# Biaxial strain in the (001) plane required for a target minimum direct gap in ZrHfO4 (P-4m2)

The question is which biaxial strain in the (001) plane brings the minimum direct gap of ZrHfO4 (P-4m2) to 4.1 eV, within 0.1 eV. Calculations with PBE in Quantum ESPRESSO answer it. Runs are available only at 0, +1.2, +2.4 and +3.6 %.

First run, at 0 %: 4.4 eV.

Run one sat at the edge of the available settings and came out too high. With one side left to search, +1.2 % is next. Result: 4.2 eV. The result lies within tolerance. Total: two runs.